The target is a density of 9.89 g/cm³ for Mo2N (R-3m), with a tolerance of 0.01 g/cm³, and the setting to be varied is the pressure. The calculations are done with PBEsol in the unnamed code. Runs can be carried out only at 0, 0.3, 0.7, 1.5, 3, 5, 7.5 and 10 GPa, so the answer has to be found among these settings.

The first calculation, at 0.7 GPa, gives 9.72 g/cm³. So far the value is too low. Since pressure raises the density, the next setting should lie on the side that corrects this, and 1.5 GPa was chosen. It gave 9.75 g/cm³. Drawing a straight line through the last two runs places the target near 5.23 GPa. The closest setting that can be used is 5 GPa, and there the result is 9.85 g/cm³. By a linear estimate from the two most recent runs, the target lies at about 6.40 GPa. The calculation at the nearest available setting, 7.5 GPa, gives 9.92 g/cm³. The search ends without a setting that meets the target of 9.89 g/cm³. It lies between the results of 5 GPa and 7.5 GPa, two neighbouring settings, and neither is close enough. The nearer one is 7.5 GPa, which gives 9.92 g/cm³. Joining the two results by a straight line, one would expect to reach the target at about 6.43 GPa.

The following table gathers the runs described above and gives them in the order in which they were done.

```
pressure (GPa)  density (g/cm³)
0.7                        9.72
1.5                        9.75
5                          9.85
7.5                        9.92
```